This entry searches 11 crystals of three elements for a volume per atom of 15.2 Å³ within 0.6 Å³, calculating one candidate at a time by SevenNet-l3i5 in SevenNet. For every candidate I already have the mean atomic mass, as the following table shows.

| candidate | structure | mean atomic mass (u) |
|---|---|---|
| HfTiS4 | P2_12_12 | 59.1 |
| MoPbO4 | I4_1md | 61.2 |
| Zr2Hf3C5 | Immm | 77.8 |
| Ga2CdSe4 | spinel | 81.1 |
| W3TeO12 | Pmm2 | 54.4 |
| In3Sb2As | C222_1 | 110.5 |
| Zn2Fe3Au | P-3m1 | 82.5 |
| La3InO | Pm-3m | 109.5 |
| ZrSnO4 | P-4m2 | 45.7 |
| PdPtSi | half-Heusler | 109.9 |
| SiSb2O5 | Cmc2_1 | 44.0 |

For crystals of three elements, earlier results show that a larger volume per atom mostly comes with a higher mean atomic mass. This guides my choice among the candidates.

1. A first calculation, for La3InO, gives a volume per atom of 26.8 Å³.
2. To bring the value down I take MoPbO4, whose mean atomic mass of 61.2 u is lower. It yields 14.9 Å³.

With this result the crystal matches the target, and I stop.